Calculations with r2SCAN, run in VASP 6.6.1, are used to find the pressure at which Mg2Ni (P6_222) has a lattice parameter a of 4.84 Å to within 0.02 Å. Only the following settings can be calculated: 0, 5, 10, 15 and 20 GPa.

The first run, at 0 GPa, gives 5.15 Å. With the result too high and given that pressure usually shortens the lattice parameters, the search moves to 10 GPa: 4.96 Å. A linear estimate from the last two runs puts the target near 16.3 GPa. The closest setting available, 15 GPa, gives 4.89 Å. Drawing a straight line through the last two results gives about 18.6 GPa, so the next run is at 20 GPa, the nearest setting. It gives 4.83 Å. The result is close enough to the target, and no further runs are needed.